At which share of Se replaced by S does the density of Zn2TeSe (P3m1) come to 5.575 g/cm³, to within 0.020 g/cm³? This is answered here by PBEsol calculations using VASP. Calculations are available only at the settings 0, 33.3, 66.7 and 100 %.

At 66.7 %, a value of 5.293 g/cm³ is obtained.

As the result is too low and a single run does not indicate the direction, a second calculation is performed at 33.3 %, yielding 5.436 g/cm³.

A linear estimate from the last two results places the target near 1 %. The closest setting available is 0 %, which yields 5.567 g/cm³.

The target of 5.575 g/cm³ is thus reached within the tolerance, and the search ends here.